I looked for a crystal among 9 crystals of space group R3m with a band gap of 1.2 eV, within 0.1 eV, calculating the band gap for one candidate at a time with rSCAN in GPAW 26.7.0. Before these calculations, I relaxed all structures with PBEsol. The following table lists the mean atomic mass of each candidate, which was known before the search.

| candidate | mean atomic mass (u) |
|---|---|
| KTiSe2 | 61 |
| ScAlN2 | 25 |
| Si3Ge | 39 |
| Ga2O3 | 37 |
| MgSnSeC | 58 |
| Al2AsP | 40 |
| ScGaN2 | 36 |
| ScInN2 | 47 |
| KClO3 | 25 |

To choose among the candidates, I relied on earlier results for crystals of space group R3m: in these, the band gap is mostly smaller where the mean atomic mass is higher. Starting with ScGaN2, I obtain 2.7 eV. Because this is too high, I picked ScInN2 next, with a higher mean atomic mass (47 u). The calculation yields 1.6 eV. The value is above the target. Moving to a higher mean atomic mass, I calculated MgSnSeC, whose mean atomic mass is 58 u, and found 0.0 eV. Based on the results so far and the rule that guided the search, the crystal I was looking for should have a mean atomic mass between 47 u and 58 u. None of the candidates I had not yet tried falls in that range, so I ended the search after three runs. The closest result was that of ScInN2, with 1.6 eV.